### Screening crystals of two elements for a target c-axis Drude plasma energy

Which of 9 crystals of two elements has a c-axis Drude plasma energy of 7.8 eV, within 0.2 eV? We calculate the c-axis Drude plasma energy one candidate at a time with LDA in FLEUR. The underlying crystal structures were obtained by relaxation with PBEsol. The Fermi velocity of each candidate is known from earlier calculations, as listed below.

| candidate | structure | mean Fermi velocity (×10⁵ m/s) |
|---|---|---|
| MoC | WC type | 5.6 |
| AlCu | WC type | 8.5 |
| NiW | P4/mmm | 4.3 |
| TaAl | P4/mmm | 6.1 |
| WC | WC type | 5.3 |
| TiAl | P4/mmm | 3.7 |
| AgAu | P4/mmm | 12.0 |
| ZrH2 | I4/mmm | 4.5 |
| CuPt | R-3m | 7.5 |

Guided by earlier results, in which crystals of two elements with a higher Fermi velocity mostly show a higher c-axis Drude plasma energy, the search proceeds accordingly.

1. The first candidate, NiW, gives 5.1 eV.
2. This is too low, so a crystal with a higher Fermi velocity follows: AlCu (8.5 ×10⁵ m/s), giving 6.4 eV.
3. The result falls short of the target. Next is AgAu, with a higher Fermi velocity of 12.0 ×10⁵ m/s, which yields 8.3 eV.

The search ends without a match. The results so far and the guiding rule place the wanted Fermi velocity between 8.5 ×10⁵ m/s and 12.0 ×10⁵ m/s, but no untried candidate falls in this interval. The closest result is that of AgAu, at 8.3 eV.